The task is to find, among 14 films that contain cobalt, a crystal whose density of states near the Fermi level is 0.89 states/eV per atom within 0.04 states/eV per atom. Each candidate is calculated in turn with PBE, using VASP 6.6.1. For each candidate the mean nearest-neighbour distance has been calculated before, and the values are listed in the table.

| candidate | crystal structure | film | mean nearest-neighbour distance (Å) |
|---|---|---|---|
| AlCoAg(100) | I4mm | 5.8 Å | 2.470 |
| CoNiGe2(010) | Pmc2_1 | 11.9 Å | 2.331 |
| FeCo2(0001) | – | 12 Å, Co at the surface | 2.480 |
| NbCo3(0001) | P6_3/mmc | 6.2 Å | 2.491 |
| FeCo2Pd(110) | P4mm | 3.7 Å | 2.390 |
| VCo2NiSi2(100) | Pmn2_1 | 3.6 Å | 2.214 |
| CoPtO2(11-20) | R-3m | 4.3 Å | 1.888 |
| LiCoO2(110) | P4/mmm | 6.3 Å | 1.893 |
| CoNi2Si6(10-10) | P-3m1 | 9.9 Å | 2.300 |
| CoPtSi2(001) | P2_1 | 14.4 Å | 2.361 |
| CoSi(110) | CsCl type | 5.9 Å | 2.365 |
| AlCoCu(100) | I4mm | 4.3 Å | 2.432 |
| Fe2CoNi(110) | P4/mmm | 8.2 Å | 2.406 |
| CoCu(100) | C2/m | 20.6 Å | 2.431 |

We are guided by earlier results for films that contain cobalt: within this group, a larger mean nearest-neighbour distance mostly goes with a higher density of states near the Fermi level. The first candidate is AlCoCu(100), whose density of states near the Fermi level comes out at 1.35 states/eV per atom. The result is above the target. The next candidate should have a smaller mean nearest-neighbour distance, and VCo2NiSi2(100), at 2.214 Å, gives 0.91 states/eV per atom. VCo2NiSi2(100) meets the target with 0.91 states/eV per atom, after two runs.